This search determined the share of As replaced by P at which the density of CaCdAsCl (P-6m2) equalled 3.51 g/cm³ within 0.02 g/cm³, using PBE in VASP. Calculations could be carried out only at 0, 25, 50, 75 and 100 %.

A first calculation at 25 % yielded 3.61 g/cm³.

The result was too high, and by itself it could not show the direction to take. A run at 75 % followed and gave 3.40 g/cm³.

The straight line through the two most recent results crossed the target near 49 %. At 50 %, the nearest available setting, the result was 3.51 g/cm³.

The result lay within the tolerance around the target of 3.51 g/cm³, so no further run was made.